We want to find the biaxial strain in the (0001) plane that brings the strain normal to the plane of Al2PN (P3m1) to −0.479 %, give or take 0.100 %, using r2SCAN in VASP 6.6.1. Runs can be done at -2, -1, +1 and +2 %, but not at any setting in between or beyond.

A first calculation at −2 % yields 0.921 %. The value we have is too high, and we know that a crystal that is stretched in a plane usually gets thinner across it. That points us to −1 %. This run gives 0.462 %. A straight line through the last two runs reaches the target at about +1.1 %. The nearest available setting is +1 %, which gives −0.500 %. That meets the target of −0.479 %. The search is complete after three runs.

Here is the full list of runs, kept in the order in which we made them.

| strain (%) | normal strain (%) |
|---|---|
| −2 | 0.921 |
| −1 | 0.462 |
| 1 | −0.500 |